The question is simple: for which number of layers does the minimum direct gap of HgI2 (P4_2/nmc) come to 1.8 eV, within a margin of 0.1 eV? Calculations with PBE+D3(BJ) in Quantum ESPRESSO supply the answer. Only certain settings are open to the calculations here, namely 1, 2, 3 and 5 layers.

At 2 layers, the starting point, the result is 1.4 eV. This is below the target, but one run alone cannot say in which direction to move. A second run at 3 layers gives 1.3 eV. The step took us in the wrong direction. Going the other way, to 1 layer, yields 1.8 eV. Close enough to the target of 1.8 eV, that result ends the search.